**Finding the biaxial strain in the (001) plane that gives CoPdSbAs (Pmm2) a target mean nearest-neighbour distance**

This brief looks for the biaxial strain in the (001) plane at which CoPdSbAs (Pmm2) has a mean nearest-neighbour distance of 2.4882 Å, to within 0.0020 Å. The calculations use PBEsol and are run with SIESTA. For reference, the available settings are -2.4, -1.2, 0, +1.2 and +2.4 %, and no others.

The first run, at -1.2 %, gives 2.4794 Å. A value that is too low calls for a change of setting, and stretching a crystal usually moves its atoms apart. The next choice is 0 %, with a result of 2.4882 Å. The value of 2.4882 Å at 0 % is close enough to 2.4882 Å, so the search ends here after two runs.